Calculations with LDA in CP2K are used to locate the thickness of a hydrogen-capped film with (110) faces at which SiGe (zinc blende) has an electron affinity of 3.384 eV, within 0.040 eV. Structural relaxation preceded these calculations and was performed with PBE. Calculations are available only at 4, 9.9, 15.9 and 21.8 Å.

The initial run is made at 9.9 Å and gives 3.243 eV. The result lies below the target. To find out which way to move, a second run is made at 21.8 Å, giving 3.469 eV.

Since the results at 9.9 Å and 21.8 Å bracket the target, 15.9 Å is chosen next. The value there is 3.374 eV. The value falls within the tolerance, which ends the search after three runs.